**Films that contain tellurium screened for a target minimum direct gap**

There are 13 films that contain tellurium to choose from. We look for one with a minimum direct gap of 0.964 eV, within 0.060 eV. The minimum direct gap is calculated with PBE in VASP, one candidate at a time. Previous calculations provide the mean nearest-neighbour distance for all candidates. They are listed in the following table.

| candidate | crystal structure | film | mean nearest-neighbour distance (Å) |
|---|---|---|---|
| ZnTe(110) | zinc blende | 6.5 Å | 2.629 |
| Pb2TeSe(11-20) | R-3m | 9.0 Å | 2.939 |
| CaHfTeO2(100) | I4mm | 3.8 Å | 2.216 |
| Cd3TeSe2(110) | – | 13 Å, Te at the surface | 2.673 |
| SnTe(110) | rock salt | 13.6 Å | 3.016 |
| RbCuTe(100) | P4/nmm | 4.7 Å | 2.789 |
| ZnCdTe2(11-20) | P3m1 | 6.7 Å | 2.680 |
| MgTe(10-10) | wurtzite | 4.0 Å | 2.740 |
| Sb2Te2Se(010) | Pm | 14.7 Å | 2.833 |
| HgTe(110) | zinc blende | 7.1 Å | 2.828 |
| HgCdTe2(11-20) | – | 7 Å, Te at the surface | 2.820 |
| Zn3Cd2TeSe4(100) | Imm2 | 4.2 Å | 2.479 |
| AgInTe2(110) | I-42d | 9.3 Å | 2.771 |

Earlier data on films that contain tellurium help here. In these, the minimum direct gap is mostly smaller where the mean nearest-neighbour distance is larger. This tells us which candidate to try.

We begin with SnTe(110), which gives 0.443 eV. We are below the target. Next is Sb2Te2Se(010), with a smaller mean nearest-neighbour distance of 2.833 Å. Its result is 0.450 eV. The result is below the target. The next candidate should have a smaller mean nearest-neighbour distance. We take ZnCdTe2(11-20), whose mean nearest-neighbour distance is 2.680 Å. It gives 1.873 eV. A linear estimate from the last two results points to a mean nearest-neighbour distance near 2.778 Å. The closest remaining candidate is AgInTe2(110) (2.771 Å). The result is 0.985 eV. This crystal meets the tolerance. The search ends after four runs.